Calculations with PBEsol in VASP are used to find at which strain along [100] under uniaxial stress the uniaxial stress of CoNi2PtSi4 (Pm) comes to 2.73 GPa, within 0.40 GPa. Runs could be performed at -2, -1, +1 and +2 % and at no other settings.

To begin with, a run at −2 % gives −4.71 GPa.

Here the value was too low, and more stretching needs more tensile stress. The next setting chosen on that basis was +1 %, giving 1.47 GPa.

On a straight line through the two latest results, the target falls at about +1.6 %, and the run at +2 %, the nearest available setting, gives 2.61 GPa.

The result falls within the tolerance, which concluded the search.